Selecting a crystal with a target band gap from crystals of space group Pm-3m

We searched 9 crystals of space group Pm-3m for a crystal whose band gap equals 7.9 eV to within 0.3 eV, calculating one candidate at a time with G0W0@PBE in ABINIT. Prior to these calculations, the structures were relaxed with PBEsol. Known values of the mean atomic mass for all candidates were as follows.

| candidate | mean atomic mass (u) |
|---|---|
| Ca3SbN | 51.2 |
| Li3OF | 11.2 |
| Sr3SbN | 79.7 |
| Li3ClO | 14.5 |
| Ca3PN | 33.0 |
| Ca3BiN | 68.6 |
| Li3BrO | 23.3 |
| Ca3SbAs | 63.4 |
| Sr3SbAs | 91.9 |

The choice was guided by earlier results for crystals of space group Pm-3m, in which a higher mean atomic mass mostly went with a smaller band gap.

A first calculation for Li3ClO yielded a band gap of 7.2 eV. Since the value fell short of the target, the next candidate had a lower mean atomic mass. This was Li3OF (11.2 u), which gave 7.8 eV. This matched the target of 7.9 eV within the tolerance, so this crystal was the one being looked for.